# Selection from crystals that contain calcium on the basis of bulk modulus

Which of 12 crystals that contain calcium has a bulk modulus of 66 GPa, within 3 GPa? Candidates are calculated one by one, using PET-OMat-S in UPET 0.3.1.

Previous calculations provide the mean nearest-neighbour distance for each candidate, as follows.

| candidate | mean nearest-neighbour distance (Å) |
|---|---|
| Ca2ZnGe3H2 (Pm) | 2.0756 |
| CaSi2 (P4_332) | 2.6149 |
| Ca2Hg3Ge (R-3m) | 3.1367 |
| Ba2SrCaLi4Bi4 (C2/m) | 3.0894 |
| CaMgAsBr (Pmm2) | 2.7056 |
| SrCaAl7Ge (P4mm) | 2.7689 |
| CaLi2Ag3 (P-3m1) | 2.7661 |
| CaGaNi2Si (I4mm) | 2.4746 |
| BaCaMg4Sb4 (P2/m) | 2.9822 |
| Ca2MgNiO6 (P4/mmm) | 2.0480 |
| CaCdPCl (Pmm2) | 2.6337 |
| CaPtB2O6 (R-3) | 1.5509 |

Past results for crystals that contain calcium suggest that a larger mean nearest-neighbour distance mostly means a lower bulk modulus, and this is used to guide the search.

1. The first calculation, for CaMgAsBr, yields 23 GPa.
2. Next comes Ca2MgNiO6, chosen for its smaller mean nearest-neighbour distance of 2.0480 Å because the last result was too low, and it yields 104 GPa.
3. From the last two results, a linear estimate puts the target at a mean nearest-neighbour distance of roughly 2.3565 Å. Among those left, CaGaNi2Si is nearest with 2.4746 Å. It yielded 87 GPa.
4. Being too high, this points towards a larger mean nearest-neighbour distance. The candidate CaCdPCl, with a mean nearest-neighbour distance of 2.6337 Å, gives 39 GPa.
5. The straight line through the two latest results meets the target at a mean nearest-neighbour distance of about 2.5442 Å. Among the remaining crystals CaSi2, with 2.6149 Å, is closest, and its result is 66 GPa.

This crystal meets the requirement, and no further candidates need checking.